The question is at which biaxial strain in the (001) plane the volume per atom of Li3TaTe4O12 (P1) reaches 14.51 Å³, within 0.02 Å³. Calculations with PBE in VASP 6.6.1 answer it. Calculations are available only at -2.25, -1.5, -0.75 and 0 %, so the answer must be chosen from these settings.

In the first run, at -2.25 %, the value obtained is 14.23 Å³. Because stretching a crystal usually gives it more volume, a value that is too low calls for a move to -1.5 %. That setting gives 14.37 Å³. From a linear estimate based on the last two runs, the target should lie near -0.75 %. The run at -0.75 %, the nearest available setting, gives 14.52 Å³. The target of 14.51 Å³ is thereby reached within the tolerance, after three runs in total.

All runs discussed so far are collected in the following table in chronological order.

| strain (%) | volume per atom (Å³) |
|---|---|
| -2.25 | 14.23 |
| -1.5 | 14.37 |
| -0.75 | 14.52 |